**Target maximum zone-centre phonon frequency without LO shift for Lu2TlAg (Heusler): search over pressure**

At which pressure does the maximum zone-centre phonon frequency without LO shift of Lu2TlAg (Heusler) reach 116.87 cm⁻¹, within 0.70 cm⁻¹? We answer this with PBEsol calculations in GPAW 26.7.0. The setting can take the values 0, 1.5, 3, 4.5 and 6 GPa, and runs at intermediate settings are not possible.

The first run, at 0 GPa, gives 103.82 cm⁻¹. Run one was made at the edge of the available settings. Its value was too low, which leaves settings on one side only. Setting 3 GPa comes next and gives 111.47 cm⁻¹. The straight line through the last two results meets the target at roughly 5.1 GPa. Running at the nearest setting, 4.5 GPa, gives 115.04 cm⁻¹. Right direction, not far enough: we move on to 6 GPa and obtain 118.46 cm⁻¹. No setting meets the tolerance. The target of 116.87 cm⁻¹ lies between the results for 4.5 GPa and 6 GPa, which are neighbouring settings, but neither is close enough. The nearer one is 6 GPa, with 118.46 cm⁻¹. A straight line between the two results reaches the target at about 5.3 GPa.